**Screening crystals of the CsCl type that contain lanthanum for a target density**

Aim: among 10 crystals of the CsCl type that contain lanthanum, find one with a density of 4.459 g/cm³, within 0.200 g/cm³. Candidates are calculated one by one with PET-MAD-S 1.6 in UPET. Each candidate's mean atomic mass is known beforehand and listed below.

| candidate | mean atomic mass (u) |
|---|---|
| LaMg | 82 |
| LaZn | 102 |
| LaAu | 168 |
| SrLa | 113 |
| LaIn | 127 |
| LaAg | 123 |
| LaBi | 174 |
| LaCd | 126 |
| LaTe | 133 |
| LaHg | 170 |

The choice is guided by earlier results for crystals of the CsCl type that contain lanthanum: a higher mean atomic mass has mostly come with a higher density.

1. LaBi comes first. Its density is 8.641 g/cm³.
2. To come down, the next choice is SrLa, whose mean atomic mass of 113 u is lower. It gives 4.476 g/cm³.

The result meets the target of 4.459 g/cm³, which ends the search with this crystal.